This section follows a search for the biaxial strain in its plane that brings the mean nearest-neighbour distance of Ge2NCl (single layer) to 2.136 Å, with a tolerance of 0.001 Å, based on PBE runs in GPAW. Runs are available at -1, 0, +1 and +2 % and at no other settings, which means the setting in question can only be one of these.

At -1 %, the first value obtained is 2.139 Å. With the first run placed at an extreme setting and its result too high, the remaining choices all lay on one side of it. The search therefore continued with 0 %, and the result there was 2.136 Å. That is close enough to 2.136 Å to fall within the tolerance, and no further runs were needed.